# Selecting from crystals that contain palladium by degree of spin polarisation near the Fermi level

We have 10 crystals that contain palladium and want one with a degree of spin polarisation near the Fermi level of 16 %, give or take 1 %. The degree of spin polarisation near the Fermi level is calculated with TPSS, using VASP, for one crystal at a time. Keep in mind that the structures were not relaxed with the same method: the relaxation was done with PBE.

For every candidate we already know the mean atomic mass, as the following table shows.

| candidate | structure | mean atomic mass (u) |
|---|---|---|
| CoPdPt | P3m1 | 120.1 |
| CoPd2Pt | Cm | 116.7 |
| FeCo2Pd | P4mm | 70.0 |
| Co3Pd | Cmmm | 70.8 |
| Fe2Co2NiPd | P4/mmm | 65.8 |
| Fe2Ni2PdPt3 | Pmm2 | 115.1 |
| Fe2Co3Ni2Pd | Pmm2 | 64.0 |
| FeCoPd | P3m1 | 73.7 |
| MnNi4PdPt2 | Pmm2 | 98.3 |
| Au3Pd2Pt2Rh | P2/m | 162.1 |

Among crystals that contain palladium, a higher mean atomic mass has mostly gone with a lower degree of spin polarisation near the Fermi level in earlier results. This tells us where to look first. The search starts at Fe2Ni2PdPt3, and the degree of spin polarisation near the Fermi level we obtain is 55 %. Since we are above the target, we move to a higher mean atomic mass. The candidate is Au3Pd2Pt2Rh (162.1 u), and it gives 16 %. So this crystal fits the target within the tolerance, and we stop here.